The task is to find which of 11 cobalt-doped crystals has a change in volume per atom of -1.00 %, within 0.05 %. We calculate the change in volume per atom for one candidate at a time with HSE06 in the unnamed plane-wave code.

Here are the distances to the site's neighbours of the candidates, all from earlier calculations.

```
candidate  crystal structure                      defect  mean distance to neighbours (Å)
Mn2Al                 I4/mmm  Co-doped, cell of 27 atoms                            2.419
Ge                  P6_3/mmc  Co-doped, cell of 48 atoms                            2.289
MnAl12                  Im-3  Co-doped, cell of 52 atoms                            2.664
Ga5Ni                 I4/mcm  Co-doped, cell of 24 atoms                            2.537
Ni2Si3              P6_3/mmc  Co-doped, cell of 30 atoms                            2.314
In3Pd2                 P-3m1  Co-doped, cell of 30 atoms                            2.826
Ir5Sn7                  I4mm  Co-doped, cell of 36 atoms                            2.693
MgTe                wurtzite  Co-doped, cell of 48 atoms                            2.674
LaAlO3                  R-3c  Co-doped, cell of 40 atoms                            1.965
Sb                      R-3m  Co-doped, cell of 32 atoms                            2.743
NbAl5Ni2              I4/mmm  Co-doped, cell of 32 atoms                            2.548
```

Among cobalt-doped crystals, a larger distance to the site's neighbours mostly goes with a smaller change in volume per atom, according to earlier results. That helps us decide which candidate to try.

The search begins with Co-doped Ga5Ni. Its change in volume per atom is -0.75 %.

That is too high, so we move to a crystal with a larger distance to the site's neighbours: Co-doped NbAl5Ni2, at 2.548 Å. It gives -0.36 %.

The result for Co-doped NbAl5Ni2 breaks the rule of thumb, a reminder that the distance to the site's neighbours is not the only factor. The search continues. To bring the result down, we choose Co-doped Ir5Sn7, whose distance to the site's neighbours of 2.693 Å is larger. Its result is -0.97 %.

With this result, the crystal we were after has been found.